Finding the biaxial strain in the (110) plane that gives ScHfFe4 (F-43m) a chosen volume per atom

At what biaxial strain in the (110) plane is the volume per atom of ScHfFe4 (F-43m) equal to 13.4 Å³, within 0.1 Å³? PBEsol calculations in VASP give the answer. The available settings are -3, -1.5, 0, +1.5 and +3 %, and no others can be run.

At +1.5 % the result is 13.7 Å³. The current value is too high. It is known that stretching a crystal usually gives it more volume. This points to 0 %, and the run there gives 13.4 Å³. This meets the target of 13.4 Å³ within the tolerance, and the search ends after two runs.